## Tuning the mean nearest-neighbour distance of Lu2CoRu5B4 (Cmmm) by biaxial strain in the (010) plane

We seek the biaxial strain in the (010) plane that brings the mean nearest-neighbour distance of Lu2CoRu5B4 (Cmmm) to 2.2877 Å, within 0.0020 Å, using PBEsol calculations in VASP 6.6.1. Runs can be made only at -1, 0, +1 and +2 %.

The first run is at 0 % and gives 2.2672 Å. The value so far is too low. Since stretching a crystal usually moves its atoms apart, the next setting is +1 %, on the side this indicates. It gives 2.2814 Å. The last step went the right way but not far enough, so +2 %, further on, is next. It gives 2.2874 Å. This is within the tolerance, and the search ends.